There are 14 crystals of three elements to choose from. The aim is an elastic constant C44 of 84.80 GPa, within 4.00 GPa. Candidates are calculated one after the other with AM05 in VASP. For each candidate, earlier calculations provide the volume per atom. The table collects these values.

| candidate | structure | volume per atom (Å³) |
|---|---|---|
| HfPdGe | half-Heusler | 18.47 |
| ScH2F | P4/mmm | 15.19 |
| CsPbI3 | cubic perovskite | 50.72 |
| LiAgF2 | P3m1 | 12.82 |
| FeRu2Sn | Heusler | 14.42 |
| KAg2Sb | Heusler | 22.82 |
| LiPd2Si | Heusler | 12.65 |
| AlGa2Sb3 | I-4m2 | 29.03 |
| KLi2Sb | Heusler | 22.98 |
| SrPbO3 | cubic perovskite | 15.52 |
| HfTaC2 | P4/mmm | 11.45 |
| FeRu2Pb | Heusler | 15.03 |
| La3ZrO | Pm-3m | 25.13 |
| AlAgTe2 | P3m1 | 26.25 |

For crystals of three elements, earlier results link volume per atom and elastic constant C44. When the volume per atom is larger, the elastic constant C44 is mostly lower. This guides the search.

1. We start with LiAgF2. The calculation gives 6.04 GPa.
2. The value is too low. We therefore choose a crystal with a smaller volume per atom. That crystal is HfTaC2, with 11.45 Å³. It gives 193.74 GPa.
3. Since the result is too high, the next candidate has a larger volume per atom. It is LiPd2Si, whose volume per atom is 12.65 Å³. The calculation gives 85.36 GPa.

This crystal meets the target within the tolerance. No further candidates are needed.